Which of 10 crystals that contain iodine has a shortest interatomic distance of 3.267 Å, to within 0.020 Å? We calculate the shortest interatomic distance for one candidate at a time, using PBE+D3(BJ) in the unnamed plane-wave code. The mean atomic mass is already known for every candidate and is listed in the table below.

```
candidate            mean atomic mass (u)
BeI2 (CdI2 type)                     87.6
AgI (P6_3mc)                        117.4
CdI2 (CdI2 type)                    122.1
AgI (rock salt)                     117.4
CrI3 (BiI3 type)                    108.2
PbI2 (2H-MoS2 type)                 153.7
MgI2 (CdI2 type)                     92.7
GeI2 (CdI2 type)                    108.8
LaI3 (Cmcm)                         129.9
PbI2 (CdI2 type)                    153.7
```

Earlier results give a useful hint here. For crystals that contain iodine, a higher mean atomic mass mostly goes together with a larger shortest interatomic distance, so we can use the mean atomic mass of each candidate to guide the choice. We start with BeI2, for which the calculation gives 2.658 Å. That falls short, so we pick a candidate with a higher mean atomic mass, namely PbI2 (2H-MoS2 type) (153.7 u), which yields 3.261 Å. This crystal is therefore the one we were looking for.